# Finding a crystal with a given electron affinity among films with (11-20) faces

Take 16 films with (11-20) faces. We look for an electron affinity of 5.282 eV, with a tolerance of 0.070 eV. We calculate one crystal after another with LDA in VASP. The table below lists the band gap for each candidate. These values come from earlier calculations.

```
candidate,crystal structure,film,band gap (eV)
Ga2In2As3P(11-20),R3m,6.1 Å,0.24
Al2Ga2In2As5P(11-20),–,"8 Å, P at the surface",1.04
AlGa2P3(11-20),P3m1,5.7 Å,0.30
Si(11-20),P6_3/mmc,"7.6 Å, H-capped",1.56
Be2Cd2HgTe5(11-20),R3m,8.6 Å,1.45
SrHfN2(11-20),R-3m,8.2 Å,0.36
MgZn3CdS5(11-20),R3m,5.8 Å,2.46
B3SbAsP(11-20),P3m1,6.8 Å,0.24
InCuO2(11-20),P6_3/mmc,6.6 Å,0.40
ZnS(11-20),R3m,7.5 Å,2.63
GaInN2(11-20),P3m1,6.6 Å,0.92
InSb(11-20),wurtzite,4.5 Å,1.24
Al2Ga2As3P(11-20),R3m,5.9 Å,0.18
CdHgTeS(11-20),P3m1,8.7 Å,1.02
CsICl2(11-20),R-3m,9.0 Å,1.99
Hg2TeS(11-20),R3m,8.7 Å,0.61
```

We can lean on earlier results for films with (11-20) faces. In those, the electron affinity is mostly smaller where the band gap is larger. So we pick candidates with that in mind.

The search begins with Al2Ga2In2As5P(11-20). Its electron affinity is 4.314 eV.

The result is too low, so the next band gap should be smaller. Al2Ga2As3P(11-20) has 0.18 eV. It gives 5.273 eV.

This meets 5.282 eV within the tolerance. So the search has found its crystal.